H4SeCN2 (P-42_1m): the biaxial strain in the (001) plane required for a prescribed density

Calculations at the r2SCAN+D3(BJ) level in the unnamed code were used to locate the biaxial strain in the (001) plane at which H4SeCN2 (P-42_1m) attains a density of 1.80 g/cm³, to within 0.01 g/cm³. Runs can be carried out only at 0, +1, +2 and +3 %, with no intermediate settings.

The first run, at +3 %, gives 1.76 g/cm³. So far the value is too low. It is known that stretching a crystal usually lowers its density, and the search therefore continues with +1 %, for which we obtain 1.83 g/cm³.

According to a linear estimate from the last two runs, the target is reached at about +1.9 %. At +2 %, the closest available setting, we find 1.79 g/cm³. With this result inside the tolerance, the search stops, having taken three runs in total.